### Tuning the volume per atom of AlGa2InSb4 (Pmm2) through the strain along [100] under uniaxial stress

To find out at which strain along [100] under uniaxial stress the volume per atom of AlGa2InSb4 (Pmm2) equals 30.461 Å³ to within 0.010 Å³, a series of r2SCAN calculations was run in VASP. Only the settings -1.5, -1, -0.5 and 0 % were available for the runs.

Starting at 0 %, the calculation returns 30.531 Å³. It is known that stretching a crystal usually gives it more volume. As the current value was too high, this pointed towards -0.5 %, and that run returned 30.460 Å³. That is within the tolerance, so this run concluded the search.